**Selecting crystals that contain holmium by their volume per atom**

We looked for a volume per atom of 18.4 Å³, within 0.4 Å³, among 15 crystals that contain holmium. One candidate at a time was calculated with PBE in VASP 6.6.1.

The candidates and their known mean atomic mass are listed below.

| candidate | structure | mean atomic mass (u) |
|---|---|---|
| HoInCo | Pnma | 113 |
| Ho10MnIn3 | P6_3/mmc | 146 |
| Ho7In13Ni4 | P4/m | 120 |
| Ho2Cr15Ga2B3 | R-3m | 58 |
| Ho2Mn4Tl5 | P2_1/m | 143 |
| HoFe2Ni2Si2 | Pnnm | 64 |
| Ho2CoNi2Rh | Pnma | 102 |
| SmHoCr8Si2 | P6/mmm | 66 |
| Ho3GaCo3 | Cmcm | 106 |
| HoCr2Fe4As6 | Cmcm | 72 |
| HoNiSi | Pnma | 84 |
| Ho2NiPt7Si | Amm2 | 162 |
| Ho2Co3Si5 | Ibam | 65 |
| Ho2Ni2Sn | P4/mbm | 113 |
| Ho2Cr3C6 | Cmmm | 51 |

In earlier results for crystals that contain holmium, crystals whose mean atomic mass is higher mostly have a larger volume per atom. We rely on this trend when selecting candidates.

1. The first candidate was SmHoCr8Si2, with a volume per atom of 15.0 Å³.
2. The last result fell short of the target. We therefore moved to a higher mean atomic mass and calculated Ho2CoNi2Rh (102 u), obtaining 16.7 Å³.
3. A linear estimate from the last two results places the target near a mean atomic mass of 138 u. The closest remaining candidate is Ho2Mn4Tl5 (143 u), which gave 22.5 Å³.
4. The last result exceeded the target. We therefore moved to a lower mean atomic mass and calculated Ho2Ni2Sn (113 u), obtaining 19.5 Å³.
5. From the last two results, a linear estimate puts the target at a mean atomic mass of roughly 102 u. Among those left, Ho3GaCo3 is nearest with 106 u. It yielded 18.5 Å³.

It is therefore the crystal that was looked for. The search required five runs.